Exercise: which of 11 crystals of space group Cmmm has a density of 2.546 g/cm³, within 0.300 g/cm³? The density is calculated with PBE in VASP, one candidate at a time.

We start from the mean atomic mass, which is known for all candidates:

```
candidate  mean atomic mass (u)
Ge2Sb2Se                  93.55
MgZr2N4                   37.54
GaIn                      92.27
Ag                       107.87
AgSn2                    115.10
Zr3SeS2                   69.46
AlCu3                     54.41
BeAl6                     24.41
LiSi4                     23.86
TiMoSi4                   42.69
Zr3W                     114.38
```

Earlier results for crystals of space group Cmmm show that those with a higher mean atomic mass mostly have a higher density. We use this to choose the next candidate.

We start with AgSn2. The result is 7.737 g/cm³. The value is above the target. The next candidate should have a lower mean atomic mass. We take MgZr2N4, whose mean atomic mass is 37.54 u. The result is 4.785 g/cm³. The value exceeds the target. Next is LiSi4, with a lower mean atomic mass, namely 23.86 u. The calculation gives 2.131 g/cm³. By a linear estimate, the target needs a mean atomic mass of about 26.00 u. The nearest crystal left is BeAl6, with 24.41 u. Its value is 2.393 g/cm³. So this is the crystal we wanted. The search took four runs.